## Searching among crystals of space group Pm for a chosen minimum direct gap

This section searches 10 crystals of space group Pm for one with a minimum direct gap of 4.12 eV, to within 0.10 eV. Candidates are calculated one at a time with PBE in Quantum ESPRESSO.

Each candidate's mean atomic mass is known from the outset and is listed below.

| candidate | mean atomic mass (u) |
|---|---|
| AlGa5As5P | 65.1 |
| Al3BN4 | 18.5 |
| Sc4Ga3BN8 | 32.0 |
| Li5In3O4 | 36.9 |
| Si2PbN4 | 45.6 |
| ZrSi4GeN8 | 27.7 |
| KLiH2O2 | 13.3 |
| LaYSc2O6 | 41.4 |
| Al2GaN3 | 27.6 |
| AlIn2AsN4 | 48.4 |

Earlier results for crystals of space group Pm indicate that a higher mean atomic mass mostly goes together with a smaller minimum direct gap. The choice of candidates was based on this.

1. The first calculation is made for AlIn2AsN4 and gives 0.55 eV.
2. This is too low, so a crystal with a lower mean atomic mass is tried next: Al3BN4, whose mean atomic mass is 18.5 u. It gives 4.18 eV.

The search is complete with Al3BN4, which reaches 4.18 eV and so meets the target of 4.12 eV after two runs.